The question addressed here is what strain along [100] under uniaxial stress gives Mg6ZnCdO8 (C2/m) a band gap of 2.411 eV, allowing a deviation of 0.008 eV. It is answered by calculations with vdW-DF in SIESTA. Calculations are available only at 0, +0.75, +1.5 and +2.25 %.

A first calculation at 0 % gives a value of 2.570 eV. The value from the first run, taken at an end of the range, was too high. Since the search cannot go further in that direction, it proceeds to +0.75 %, where the value is 2.522 eV. The last two runs, joined by a straight line, point to approximately +2.48 %. At +2.25 %, the closest available setting, the value is 2.412 eV. This value meets the target within the tolerance, and the search is therefore complete.